At which share of Sn replaced by Pb does the lattice parameter c of Sn (I4_1/amd) come to 3.280 Å, within 0.007 Å? Calculations with HSE06, carried out in the unnamed plane-wave code, are used to answer this. A run may be performed at each of the settings 0, 25, 50, 75 and 100 %, but at no other setting.

The search begins at 75 %, where the result is 3.309 Å. The result lies above the target, and one run alone does not indicate the direction of change. A second run at 100 % gives 3.347 Å. The straight line through the two most recent results meets the target at roughly 56 %. At 50 %, the nearest setting available, the result is 3.277 Å. This is within the tolerance, and the search ends here.